The aim is to find the uniaxial strain along z at which Hf (hcp) has a volume per atom of 20.50 Å³, to within 0.04 Å³. The runs use LDA in the unnamed plane-wave code. The available settings are -3, -2.5, -2, -1.5, -1, -0.5, 0, +0.5, +1, +1.5, +2, +2.5 and +3 %, and no others.

A first run at -1 % comes out at 20.62 Å³.
The value so far is too high. Since stretching a crystal usually gives it more volume, the next setting to try is -3 %. It gives 20.20 Å³.
The last two runs, joined by a straight line, point to about -1.57 %. So the next run is at -1.5 %, the nearest setting available, and it gives 20.52 Å³.
Close enough to the target of 20.50 Å³. The search ends after three runs.

The table below lists every run so far, earliest first.

```
strain (%)  volume per atom (Å³)
-1                         20.62
-3                         20.20
-1.5                       20.52
```